We seek, among 8 point defects in crystals that contain arsenic, a crystal whose defect formation energy is 5.07 eV, to within 0.20 eV. Candidates are calculated one after another with r2SCAN+D3(BJ) in the unnamed code.

Previous calculations supply the maximum shift of a host atom for all candidates. They are listed below.

```
candidate   crystal structure                                      defect  max. shift of a host atom (Å)
In4AsP3                  P3m1          P-on-As antisite, cell of 32 atoms                          0.071
Zn2SiGeAs4                I-4         Si-on-Ge antisite, cell of 40 atoms                          0.065
Ga3AsN2                Cmc2_1  Ga vacancy (3-fold site), cell of 35 atoms                          0.707
Al3B2AsP4                 R3m   P vacancy (site 3 of 4), cell of 39 atoms                          0.267
Ga6As3P2N                  Cm  Ga vacancy (site 2 of 6), cell of 35 atoms                          0.349
ZnCdSn2As4                I-4         Sn-on-As antisite, cell of 40 atoms                          0.241
Ge3As2P                  C2/m           Li interstitial, cell of 37 atoms                          0.205
Al4GaSbAs4                R3m           Ga interstitial, cell of 41 atoms                          0.140
```

The choice is guided by a trend seen in earlier results for point defects in crystals that contain arsenic. In these, the defect formation energy is mostly higher where the maximum shift of a host atom is larger.

Starting with the Ga interstitial in Al4GaSbAs4, we obtain 2.62 eV. Since the value is too low, the next candidate should have a larger maximum shift of a host atom. For the Ga vacancy in Ga6As3P2N (0.349 Å), the result is 4.26 eV. Too low a result points to a crystal with a larger maximum shift of a host atom. The choice is the Ga vacancy in Ga3AsN2, with 0.707 Å. It yields 5.14 eV. The result falls within the tolerance around the target. This crystal is therefore the one looked for, found after three runs.